The question is which of 11 crystals of space group Imm2 that contain oxygen has a band gap of 2.3 eV, within 0.1 eV. We calculate the band gap one candidate at a time with PBEsol in Quantum ESPRESSO. From earlier calculations, the candidates have the following values of formation energy:

```
candidate,formation energy (eV/atom)
Mg3Pb5O8,-1.55
TaNbAl2O8,-2.91
CaHfAl2O6,-3.21
CaTi2PbO6,-2.81
SrCaRu2O6,-1.89
BaSr2CaZr4O12,-3.34
SrHfAl2O6,-3.17
BaHfAl2O6,-3.05
NaLaZr2O6,-3.26
ZnSiO3,-2.19
Mg2ZnBe2O5,-2.39
```

Earlier results for crystals of space group Imm2 that contain oxygen show that a higher formation energy mostly goes with a smaller band gap. We use that to guide the choice. Starting with BaSr2CaZr4O12, we get a band gap of 3.5 eV. Above target, so on to CaTi2PbO6, where the formation energy is higher (-2.81 eV/atom). It gives 1.8 eV. A straight line through the last two results puts the target at a formation energy of about -2.97 eV/atom. Of the crystals left, TaNbAl2O8 comes nearest, at -2.91 eV/atom, and it gives 2.3 eV. The search is done, since this crystal is the match. Total: three runs.